## Finding the biaxial strain in the (100) plane that gives KCrO2 (C2/m) a wanted volume per atom

The task: find the biaxial strain in the (100) plane at which KCrO2 (C2/m) has a volume per atom of 11.54 Å³, to within 0.03 Å³. Each run is a PBEsol calculation in GPAW. The choice is limited to -2, -1, 0, +1 and +2 %, the only settings at which runs can be made.

A first run at 0 % gives 11.69 Å³. The current value is too high. Since stretching a crystal usually gives it more volume, we choose -1 %, and the result is 11.56 Å³. This meets the target within the tolerance, and the search ends.